**Which of the crystals of four elements had the wanted mean nearest-neighbour distance**

Which of 10 crystals of four elements had a mean nearest-neighbour distance of 2.73 Å, within 0.02 Å? The mean nearest-neighbour distance was calculated for one candidate at a time with PBEsol in VASP. The known mean atomic mass of the candidates is shown in the following table.

<table>
<tr><th>candidate</th><th>structure</th><th>mean atomic mass (u)</th></tr>
<tr><td>Li4AlAgAu2</td><td>R-3m</td><td>70</td></tr>
<tr><td>Ba3Ti2SnO9</td><td>Pmm2</td><td>51</td></tr>
<tr><td>Zr2NbGeO8</td><td>Pmm2</td><td>40</td></tr>
<tr><td>Zr4Hf2CS5</td><td>P3m1</td><td>75</td></tr>
<tr><td>MgZn2Cd3S6</td><td>C2</td><td>57</td></tr>
<tr><td>KCuWCl6</td><td>F-43m</td><td>55</td></tr>
<tr><td>TiTa2VB4</td><td>P2/m</td><td>63</td></tr>
<tr><td>Zr2W3MoN6</td><td>Cm</td><td>76</td></tr>
<tr><td>CuAg2PtSn2</td><td>Immm</td><td>119</td></tr>
<tr><td>Sr2MgWSe6</td><td>I4/m</td><td>86</td></tr>
</table>

Among crystals of four elements, a higher mean atomic mass had mostly gone together with a larger mean nearest-neighbour distance in earlier results. The search made use of this.

1. The first candidate was Zr4Hf2CS5, with a mean nearest-neighbour distance of 2.49 Å.
2. With the result too low, the next pick was Sr2MgWSe6, whose mean atomic mass was higher at 86 u. It gave 2.64 Å.
3. That was too low, so the next candidate had a higher mean atomic mass: CuAg2PtSn2, with 119 u. It gave 2.72 Å.

That was close enough to 2.73 Å, so this crystal was the one the search had been looking for. It took three runs.